BaCaHf2O6 (Pm): adjusting strain along [010] under uniaxial stress to reach a chosen minimum direct gap

At which strain along [010] under uniaxial stress does BaCaHf2O6 (Pm) have a minimum direct gap of 3.69 eV, within 0.01 eV? We answer this question with PBEsol calculations in SIESTA. For this question, the available settings are 0, +0.75, +1.5 and +2.25 %, and we cannot compute any values in between.

At 0 %, our first run yields 3.73 eV.

I start at one end of the range, and the result is too high. This leaves settings on one side only. With +0.75 %, the value becomes 3.69 eV. This lies within the tolerance of the target, so the search ends after two runs.